The goal is a volume per atom of 17.745 Å³, with a tolerance of 0.400 Å³, among 13 crystals of space group R3. We work through them one by one with MACE-MPA-0 calculations in MACE.

The table gives the mean atomic mass for each candidate, which we have already.

| candidate | mean atomic mass (u) |
|---|---|
| MgZn5O6 | 37 |
| Mn3FeSi4 | 42 |
| VMn2AlO6 | 28 |
| Fe4SiGe3 | 59 |
| NaHgAs3O6 | 49 |
| La3ScO6 | 56 |
| Na7Pt4Sb | 89 |
| CaSc2SnO6 | 34 |
| Li7NbO6 | 17 |
| AlInSn2O6 | 48 |
| ScTi2FeO6 | 29 |
| Li2TaOsSe6 | 86 |
| Mn2CdSnO6 | 44 |

Earlier results for crystals of space group R3 show that those with a higher mean atomic mass mostly have a larger volume per atom. That gives us a way to choose the next candidate.

We start with Li2TaOsSe6, and its volume per atom comes out at 20.616 Å³. The value is above the target, so we move to La3ScO6, with its lower mean atomic mass of 56 u. It gives 17.826 Å³. That's close enough to 17.745 Å³: La3ScO6 comes out at 17.826 Å³, and we needed two runs.